I want to find the pressure at which NaAlSi (P4/nmm) has a shear modulus of 30.1 GPa, within 0.4 GPa. For this, I run PET-OMAD-S calculations in UPET. I can run the calculations only at the following settings: 0, 2, 4 and 6 GPa.

The first run, at 0 GPa, gives 21.6 GPa. 4 GPa is my second choice: the first run sat at one end of the available settings and returned a value that was too low, so the remaining options all lie on one side. The run with 4 GPa gives 27.7 GPa. Drawing a straight line through the last two runs puts the target at roughly 5.6 GPa. I take 6 GPa, the nearest available, and get 30.0 GPa. This is close enough to 30.1 GPa, so no further run is needed.